Here the question is which of 12 crystals that contain silicon gives a minimum direct gap of 3.605 eV. A deviation of 0.200 eV is allowed. The minimum direct gap is calculated candidate by candidate, using PBE+D3 in CP2K. The geometries were not relaxed in this step. They had been relaxed with PBEsol before. The table below shows the known mean atomic mass of each candidate.

```
candidate          mean atomic mass (u)
Zn4Si2GeSnN8 (P1)                 38.82
MgSiN2 (Pna2_1)                   20.10
Si3N4 (I-43d)                     20.04
MgSiO3 (C2/c)                     20.08
Si3As4 (P31c)                     54.85
Si3SnO8 (R3m)                     27.58
K2La2SiC3O12 (Pm)                 30.61
SiC (P6_3mc)                      20.05
SiTeO4 (Cmmm)                     36.61
SiO2 (I4/mmm)                     20.03
SiO2 (I4_1/amd)                   20.03
SiO2 (rutile)                     20.03
```

Among crystals that contain silicon, a higher mean atomic mass mostly goes with a smaller minimum direct gap. Earlier results show this. We use it to pick the next candidate.

The search begins with SiO2 (I4_1/amd). The minimum direct gap is 6.778 eV. The value is too high. The next crystal, Zn4Si2GeSnN8, has a higher mean atomic mass: 38.82 u. It gives 2.058 eV. Use a straight line through the two latest results. It suggests a mean atomic mass of about 32.66 u. The nearest candidate left is K2La2SiC3O12, at 30.61 u. It gives 3.460 eV. The search ends here. This crystal is the one sought.